Which of 13 crystals that contain cobalt has a maximum instantaneous d-shell moment of 3.767 μB, within 0.090 μB? This is found by calculations with PBEsol+DMFT in w2dynamics 1.1.5 on the bands of Quantum ESPRESSO 7.5, one candidate at a time. For the structures, an earlier relaxation with PBEsol was used. DMFT describes the paramagnet at 600 K. Earlier calculations give the following values of maximum lasting d-shell moment for the candidates.

| candidate | structure | max. lasting moment of a d shell (μB) |
|---|---|---|
| Co3NiCu4 | Pm | 1.2 |
| LuGa5Co | P4/mmm | 0.1 |
| CoW | CsCl type | 0.7 |
| FeCo3 | Cu3Au type | 1.8 |
| Co6NiPd | Pmm2 | 0.9 |
| Mn4Co2SiSn | P-4m2 | 3.1 |
| ZnFe2Co4Si | P4/mmm | 2.5 |
| CoW | R-3m | 0.3 |
| Zn2CdCo6Si3 | Cmmm | 0.2 |
| Fe2CoNi | I4/mmm | 1.9 |
| MnCo2Ge | Heusler | 3.4 |
| MnCo2Pb | Heusler | 3.6 |
| Ti2NbCo4Ag | P2/m | 0.4 |

Earlier results are available for crystals that contain cobalt. They show that those with a larger maximum lasting d-shell moment mostly have a larger maximum instantaneous d-shell moment, and the candidates are chosen accordingly. The search begins with MnCo2Ge. It gives 3.553 μB. The result is too low. A larger maximum lasting d-shell moment is therefore sought. MnCo2Pb is chosen (3.6 μB), and it gives 3.738 μB. With this crystal, the search is complete after two runs.